At which strain along [100] under uniaxial stress does KLaTi2O6 (Amm2) have a volume per atom of 11.936 Å³, to within 0.007 Å³? Calculations with PBEsol in VASP are used to answer this. The available settings are 0, +1, +2 and +3 %, and runs at settings in between are not possible.

At 0 %, the first result is 11.790 Å³. At present the value is too low. Physics tells us that stretching a crystal usually gives it more volume, so +1 % comes next. Its result is 11.838 Å³. Using a straight line through the two latest results gives about +3.0 %, and the run at +3 %, the nearest setting, gives 11.938 Å³. That is close enough to 11.936 Å³, and the search stops after three runs.

The table below lists every run described above, in the order in which it was made.

```
strain (%),volume per atom (Å³)
0,11.790
1,11.838
3,11.938
```